The question was at which share of C replaced by Ge the mean nearest-neighbour distance of C (diamond) came to 2.487 Å, within 0.050 Å. This was answered by GFN1-xTB calculations in tblite. Settings available for the runs: 0, 25, 62.5 and 100 %. Nothing in between could be run.

The series began at 62.5 %, with a result of 2.127 Å.
Since the value was too low and one run gave no direction, the next run was placed at 0 %. Result: 1.535 Å.
The last step went the wrong way, so the next run was at 100 %, on the other side. It gave 2.511 Å.
The search ended here, since the result was inside the tolerance. Total: three runs.
Interpolated between runs: exactly 2.487 Å at about 97.7 %.